# Dependence of the strain normal to the plane of TiN (rock salt) on the biaxial strain in the (110) plane

The aim is to find the biaxial strain in the (110) plane at which the strain normal to the plane of TiN (rock salt) reaches -0.6 %, within 0.1 %. Calculations with PET-MAD-S 1.6 in UPET are used to answer this. Calculations are available only at the settings -2, -1, +1 and +2 %.

The initial run is made at -1 % and gives 0.7 %. At this stage the value was too high. It is known that a crystal that is stretched in a plane usually gets thinner across it. The search therefore turned to +2 %, and the result was -1.3 %.

The last two results, joined by a straight line, point to about +0.9 %. Since the nearest available setting is +1 %, the next run is made there. It gives -0.6 %. Since this value is within the tolerance of the target value, no further runs are needed.